### Finding the pressure that gives Ca3PbO (Pm-3m) its target maximum zone-centre phonon frequency without LO shift

We want the pressure at which the maximum zone-centre phonon frequency without LO shift of Ca3PbO (Pm-3m) comes to 303.4 cm⁻¹, give or take 1.0 cm⁻¹. Calculations with PBE in SIESTA 5.4.2 should tell us. The settings available for runs are 0, 1, 2 and 3 GPa, and only those.

First up is 2 GPa, giving 294.4 cm⁻¹. This falls short of the target, but from one run the direction is unclear. A run at 0 GPa gives 278.5 cm⁻¹. A linear estimate from the last two points puts the target near 3.1 GPa, so we run the closest setting, 3 GPa, and get 303.7 cm⁻¹. That result is within the tolerance, which wraps up the search after three runs.